Which of the crystals that contain phosphorus reaches the wanted formation energy

Among 11 crystals that contain phosphorus, the one with a formation energy of −0.497 eV/atom, within 0.030 eV/atom, was sought by calculating one candidate after another with PBEsol in the unnamed code. Earlier calculations give the volume per atom of every candidate, and these values are collected in the following table.

| candidate | structure | volume per atom (Å³) |
|---|---|---|
| WP | WC type | 14.3 |
| In7As6P | R3 | 27.8 |
| Ga2In2SbP3 | Cm | 24.6 |
| AlGaSbP | Pm | 24.3 |
| Au2SiSbP | Amm2 | 21.2 |
| AlGa2In2P5 | R3m | 22.2 |
| Al5As2P2N | R3m | 19.2 |
| Ta2NbP3 | Amm2 | 15.5 |
| Na4Mg4SbP3 | Cm | 26.2 |
| Al3InAsP3 | Pmm2 | 22.2 |
| Hf3P2S3 | P-62m | 18.7 |

The choice of candidates was guided by a trend seen earlier for crystals that contain phosphorus: where the volume per atom is larger, the formation energy is mostly higher as well.

AlGaSbP is taken first, and its formation energy comes to −0.261 eV/atom.

The value is too high, which points to a crystal with a smaller volume per atom, and Al3InAsP3, whose volume per atom is 22.2 Å³, yields −0.440 eV/atom.

Drawing a straight line through the last two points gives a volume per atom of roughly 21.5 Å³ for the target, and the nearest remaining candidate, Au2SiSbP (21.2 Å³), yields 0.204 eV/atom.

That Au2SiSbP moves the result away from the target shows that the volume per atom is not the only factor at work, and the search carries on. Since the result lies above the target, the next candidate has a smaller volume per atom. It is WP, at 14.3 Å³, and it gives −0.499 eV/atom.

That matches −0.497 eV/atom within the tolerance, so this crystal is the one being looked for.